Target: a surface energy of 1.8 J/m², within 0.1 J/m², among 12 films with (0001) faces. Each candidate is calculated in turn using MEAM in LAMMPS. Earlier calculations supply the mean nearest-neighbour distance for the candidates, tabulated here.

| candidate | crystal structure | film | mean nearest-neighbour distance (Å) |
|---|---|---|---|
| Co(0001) | hcp | 18.1 Å | 2.477 |
| Ir(0001) | hcp | 6.7 Å | 2.711 |
| LiMg2(0001) | P6_3/mmc | 7.6 Å | 3.038 |
| MnFe2Ni9(0001) | P-3m1 | 6.1 Å | 2.480 |
| Fe2Ni(0001) | CdI2 type | 7.2 Å | 2.397 |
| Li(0001) | hcp | 10.2 Å | 3.016 |
| Ni(0001) | hcp | 8.2 Å | 2.486 |
| Ag(0001) | P6_3/mmc | 16.4 Å | 2.855 |
| TiPd3(0001) | P6_3/mmc | 6.8 Å | 2.741 |
| CoNi3(0001) | P6_3/mmc | 6.0 Å | 2.464 |
| CoCu2(0001) | P-3m1 | 12.7 Å | 2.523 |
| Pd(0001) | hcp | 11.4 Å | 2.741 |

In films with (0001) faces, as earlier results show, a lower surface energy mostly accompanies a larger mean nearest-neighbour distance. The search uses this as a guide. First comes Co(0001). Its surface energy is 2.1 J/m². Above target. Next is CoCu2(0001), whose mean nearest-neighbour distance is larger, at 2.523 Å. It returns 1.2 J/m². The straight line through the two latest results meets the target at a mean nearest-neighbour distance near 2.492 Å. The next candidate, Ni(0001) (2.486 Å), returns 1.6 J/m². The result falls short, so a smaller mean nearest-neighbour distance is tried: MnFe2Ni9(0001), at 2.480 Å, gives 1.8 J/m². The search ends with this crystal, which meets the target after four runs.